At what biaxial strain in the (111) plane does the strain normal to the plane of CdTe (zinc blende) reach -4.5 %, within 0.4 %? This is determined by calculations with CHGNet 0.3.0+D3(BJ) in the chgnet package. The runs are restricted to the settings -2, -1, +1 and +2 %. Intermediate values cannot be computed.

The initial run at -1 % gives a value of 1.8 %. As a crystal that is stretched in a plane usually gets thinner across it, and the present result is too high, the setting +1 % lies on the appropriate side. Its run gives -2.1 %.

A linear estimate through the two latest runs gives about +2.2 %. The run at the nearest setting, +2 %, yields -4.4 %. This is within the tolerance, and the search ends here.